The aim is to find the share of F replaced by H at which LiF (rock salt) has a bulk modulus of 58.8 GPa, within 2.0 GPa. Method: PBEsol in VASP 6.6.1. Runs are possible only at the following settings: 0, 33.3, 50, 83.3 and 100 %.

Starting at 0 % gives 74.6 GPa.

Starting at the extreme setting left a value that is too high. Every remaining setting lies on one side. The next run uses 33.3 % and gives 58.9 GPa.

This is within the tolerance of the target, so the search ends.